# Which of the crystals that contain yttrium has the wanted band gap

A band gap of 0.593 eV, within 0.100 eV, is wanted from one of 11 crystals that contain yttrium. Calculations with PBE in Quantum ESPRESSO 7.5 test the candidates one after another. Earlier calculations give the formation energy of each candidate:

```
candidate            formation energy (eV/atom)
NaYBi (I4/mmm)                            -0.58
Y2Te2O (P-6m2)                            -1.89
Y3Sc2BN6 (P3m1)                           -1.11
YSc2GaN4 (P4/mmm)                         -1.30
YAl2Ga4AsN8 (I-4m2)                       -0.48
YSc8InN10 (P-1)                           -1.65
La2YScO6 (Pm)                             -3.41
Y2AlGaO6 (R3)                             -2.81
Y4PSe3 (Pm-3m)                            -1.79
YGaP2 (P-4m2)                             -0.61
YScAlN3 (Imm2)                            -1.41
```

Among crystals that contain yttrium, those with a higher formation energy mostly have a smaller band gap, according to earlier results. The search follows this. Starting with YSc8InN10, we obtain 0.481 eV. The value is too low. Next comes Y4PSe3, whose formation energy is lower, at -1.79 eV/atom. It gives 0.000 eV. With Y4PSe3, the value moved away from the target. So the formation energy does not settle the result by itself. We keep searching. Since the value is too low, the next candidate has a lower formation energy. That is Y2Te2O, with -1.89 eV/atom. Its result is 0.558 eV. That matches the target of 0.593 eV. The search ends here.